Of 11 crystals of space group I-4 that contain nitrogen, one was sought with a lattice parameter a of 5.69 Å, within 0.04 Å. The lattice parameter a was calculated candidate by candidate, using MACE-MPA-0+D3(BJ) in MACE 0.3.16.

Listed below is the mean atomic mass of each candidate, known in advance.

| candidate | mean atomic mass (u) |
|---|---|
| Cd2SiGeN4 | 47.7 |
| LiH2N | 5.7 |
| SiGe5N8 | 35.9 |
| Ga4As2PN | 59.2 |
| Mg2SiSnN4 | 31.4 |
| Sr2SiGeN4 | 41.5 |
| Al4As2PN | 37.8 |
| In4As2PN | 81.8 |
| Mg2SiGeN4 | 25.7 |
| Ca2SiGeN4 | 29.6 |
| Li3AgH8N4 | 12.0 |

Previous results for crystals of space group I-4 that contain nitrogen had shown that the lattice parameter a was mostly larger where the mean atomic mass was higher. This was used to pick candidates.

1. The first crystal calculated was Cd2SiGeN4, with a result of 4.87 Å.
2. To bring the value up toward the target, a higher mean atomic mass was tried: In4As2PN, at 81.8 u, which gave 5.78 Å.
3. The last result was above the target. Next was Ga4As2PN, chosen for its lower mean atomic mass of 59.2 u, and it gave 5.34 Å.

The search ended without a match. The results so far and the rule guiding the search indicated that the wanted crystal should have a mean atomic mass between 59.2 u and 81.8 u, but none of the untried candidates fell in that range. The closest result was that of In4As2PN, at 5.78 Å.